Screening crystals of two elements by density

Here the search runs over 8 crystals of two elements. The aim is a density of 9.709 g/cm³, within 0.300 g/cm³, and each candidate is calculated separately with EAM in LAMMPS.

The mean atomic mass is already known for all candidates. It is listed in the following table.

| candidate | mean atomic mass (u) |
|---|---|
| Al4Ni15 (P4/mmm) | 52.0 |
| FeNi (Imma) | 57.3 |
| CuAu7 (Fm-3m) | 180.3 |
| TaW3 (Cu3Au type) | 183.1 |
| NiAg2 (Immm) | 91.5 |
| Cu4Ag (C2/m) | 72.4 |
| Co3Pd (C2/m) | 70.8 |
| WMo2 (C2/m) | 125.2 |

In earlier results for crystals of two elements, the crystals whose mean atomic mass is higher mostly have a density that is higher. This trend guides the choice. For CuAu7, the first candidate, the calculation gives a density of 18.282 g/cm³. The result lies above the target. We therefore turn to a crystal with a lower mean atomic mass, namely Cu4Ag (72.4 u), and obtain 9.224 g/cm³. This is too low, so the next candidate should have a higher mean atomic mass: NiAg2, with a mean atomic mass of 91.5 u. It gives 9.844 g/cm³. Its result lies within the tolerance of the target, so this is the crystal sought, found after three runs.